Screening of crystals of four elements by volume per atom

Which of 9 crystals of four elements has a volume per atom of 14.074 Å³, within 0.200 Å³? The volume per atom is calculated with MACE-MPA-0 in MACE, one candidate at a time.

For every candidate the mean atomic mass is known beforehand. It is given below.

| candidate | mean atomic mass (u) |
|---|---|
| Hf2NbSiO8 (Cmm2) | 50 |
| Ba3Ta2PbO9 (P6_3/mmc) | 75 |
| Ba2ZrTiO6 (P4/mmm) | 51 |
| ZrRuSn2O6 (R3m) | 53 |
| MnCoRuSi (F-43m) | 61 |
| Ba2TaInO6 (P4/mmm) | 67 |
| Hf2SiGeO8 (Imm2) | 49 |
| Nb4Co4SiGe3 (P-43m) | 71 |
| CsPbBrCl2 (P4/mmm) | 98 |

Earlier results for crystals of four elements show that those with a higher mean atomic mass mostly have a larger volume per atom. This trend, which holds for crystals of four elements, was used to guide the choice. The first candidate is CsPbBrCl2. Its volume per atom comes out as 39.852 Å³. Above target, hence a candidate with a lower mean atomic mass: ZrRuSn2O6 (mean atomic mass 53 u) gives 14.101 Å³. This matches the target within the tolerance, and the search ends with this crystal.